## Picking one of the crystals that contain tantalum by its volume per atom

This section searches 13 crystals that contain tantalum for one with a volume per atom of 14.773 Å³. A deviation of 0.300 Å³ is allowed. Each candidate is calculated separately with PET-OMat-S in UPET 0.3.1. Each candidate has a known mean atomic mass. These values are given below.

```
candidate   structure  mean atomic mass (u)
TaCu2Ru        P4/mmm                102.28
Ta5VC2N4           Cm                 86.31
ZrTa3Si2         Fmm2                115.04
TaInN2O          C2/m                 67.96
Li2ScTaRh4       R-3m                 81.43
TiTaIr2        P4/mmm                153.31
TaVO4          Cmc2_1                 49.31
TaCu3Se4        I-42m                 85.93
Ta6AlAg          Pm-3                152.57
TaNb2Ru9        P-3m1                106.37
TaCoN2          P-6m2                 66.97
Ta3NbCo8         P3m1                 92.27
Ca2TaFeO6      P4/mmm                 41.29
```

We use a trend to guide the search. For crystals that contain tantalum, earlier results link a higher mean atomic mass to a larger volume per atom in most cases.

The search begins with TaCoN2. Its volume per atom is 10.246 Å³.

This is too low. The next choice is ZrTa3Si2, which has a higher mean atomic mass of 115.04 u. Its result is 16.904 Å³.

A linear estimate from the last two results gives a mean atomic mass of about 99.65 u. The closest remaining candidate is TaCu2Ru, at 102.28 u. Its result is 13.885 Å³.

A straight line through the last two results puts the target at a mean atomic mass of about 106.03 u. Of the remaining candidates, TaNb2Ru9 comes nearest, with 106.37 u. It gives 14.822 Å³.

This crystal meets the target. No further candidates need to be checked.